# Biaxial strain in the (100) plane required for a target Fermi velocity in VWC2 (Pmm2)

The biaxial strain in the (100) plane at which the Fermi velocity of VWC2 (Pmm2) reaches 2.990 ×10⁵ m/s, within 0.010 ×10⁵ m/s, is sought by calculations with PBE in VASP. No settings other than -2.25, -1.5, -0.75 and 0 % can be used for runs.

A value of 2.914 ×10⁵ m/s results from the initial run at 0 %.

−0.75 % was chosen next and gave 2.994 ×10⁵ m/s. It was selected because the first run, made at an extreme setting, gave a value that was too low, which leaves only the settings on one side.

The result is close enough to 2.990 ×10⁵ m/s, so the search is ended. In total, two runs were made.

Exactly 2.990 ×10⁵ m/s is estimated, by interpolation, to be reached at about −0.713 %.